## Selecting from crystals that contain oxygen by volume per atom

Target: a volume per atom of 13.99 Å³, within 0.40 Å³, among 9 crystals that contain oxygen. Candidates are run one by one with PBE+U in VASP. Each candidate's mean atomic mass is known beforehand, as listed below.

```
candidate            mean atomic mass (u)
Sr4TaCrO8 (Cmmm)                     50.8
Na6Mn7O14 (R-3)                      27.6
TaMn2FeO6 (R3)                       44.3
Li3Fe2NiO6 (C2/m)                    23.9
CrTl3O3 (I-43m)                     101.9
Sr2HoMn3O7 (Pmmm)                    47.5
RbCr8O16 (P-1)                       30.3
Cr2AgO4 (spinel)                     39.4
Cs2BaV4O12 (P4/mmm)                  42.0
```

Earlier results for crystals that contain oxygen show that those with a higher mean atomic mass mostly have a larger volume per atom. This guides the choice here. Calculated first, CrTl3O3 has a volume per atom of 27.13 Å³. Too high, so next is Sr2HoMn3O7, with its lower mean atomic mass (47.5 u). It comes out at 13.79 Å³. This crystal is the one looked for, found after two runs.